Determination of the share of As replaced by P at which AlAs (zinc blende) attains a specified density

The question considered is which share of As replaced by P brings the density of AlAs (zinc blende) to 3.694 g/cm³, with a tolerance of 0.070 g/cm³. It is answered by PBEsol calculations in Quantum ESPRESSO. Calculations are available only at the following settings: 0, 25, 50, 75 and 100 %.

At 100 %, the initial calculation yields 2.355 g/cm³. A value that is too low at the outermost setting leaves only one direction open. This was the outcome of the first run, and the search continued with 50 %, which gave 3.069 g/cm³. A linear estimate from the last two results places the target near 6 %. The closest setting, 0 %, gives 3.695 g/cm³. As the result falls within the tolerance, the search is complete.